Target mean nearest-neighbour distance within a set of crystals of space group R3m

The aim is to find which of 12 crystals of space group R3m has a mean nearest-neighbour distance of 2.32 Å, to within 0.02 Å. The mean nearest-neighbour distance is calculated for one candidate at a time with PET-OMAD-S in UPET. For each candidate, the mean atomic mass is available in advance, as follows.

```
candidate     mean atomic mass (u)
Ga3In2Sb5                      105
Zn5Se4S                         67
CdPb3Se3S                      125
InCuTe2                        108
CdSnAsN                         80
Al5Ga2Sb2As5                    64
Co2Ni2RuSi10                    41
ZrHfRu2Sb2                     119
Si9Sn5                          60
CdRuSbP                         92
CdS                             72
NbSi6Ge2C5                      33
```

Previous results show a tendency, within crystals of space group R3m, for a higher mean atomic mass to go with a larger mean nearest-neighbour distance. This informs the order in which candidates are examined.

Starting with Zn5Se4S gives a mean nearest-neighbour distance of 2.40 Å. Since the result is above the target, Si9Sn5 is chosen next for its lower mean atomic mass of 60 u. Its result is 2.45 Å. The rule of thumb fails for Si9Sn5, whose result lies further from the target, so the mean atomic mass cannot be all that matters. The search continues from here. Since the result is above the target, Co2Ni2RuSi10 is chosen next for its lower mean atomic mass of 41 u. Its result is 2.30 Å. That matches the target of 2.32 Å to within tolerance, so this crystal is the one sought, found after three runs.